The task is to find, among 9 films that contain indium, one with a surface energy of 0.611 J/m², give or take 0.010 J/m². Candidates are calculated one by one with r2SCAN in VASP.

The mean nearest-neighbour distance of every candidate is known from earlier calculations and is listed here.

\begin{tabular}{lrrr}
\hline
candidate & crystal structure & film & mean nearest-neighbour distance (Å) \\
\hline
InAgSe2(110) & I-42d & 6.4 Å & 2.5577 \\
Ga2In3As3P2(11-20) & R3m & 8.3 Å & 2.4741 \\
Al3GaInP5(11-20) & R3m & 3.9 Å & 2.3048 \\
In2Au(110) & antifluorite & 4.6 Å & 2.8444 \\
AlIn2As2P(010) & Imm2 & 18.7 Å & 2.4877 \\
GaInS3(001) & C2/m & 14.0 Å & 2.3429 \\
YSc2InN4(100) & I4/mmm & 9.3 Å & 2.2378 \\
Ga4InP5(010) & Cm & 7.8 Å & 2.3504 \\
InCd2CuS4(100) & I-42m & 5.6 Å & 2.3859 \\
\hline
\end{tabular}

For films that contain indium, past results indicate that the mean nearest-neighbour distance and the surface energy tend to move in opposite directions. A larger mean nearest-neighbour distance therefore points to a lower surface energy, which informs the next choice. Beginning with Ga2In3As3P2(11-20), we obtain a surface energy of 0.636 J/m². Since the value is above the target, a crystal with a larger mean nearest-neighbour distance comes next. AlIn2As2P(010), whose mean nearest-neighbour distance is 2.4877 Å, yields 0.611 J/m². With that result, the search has found its crystal, after two runs.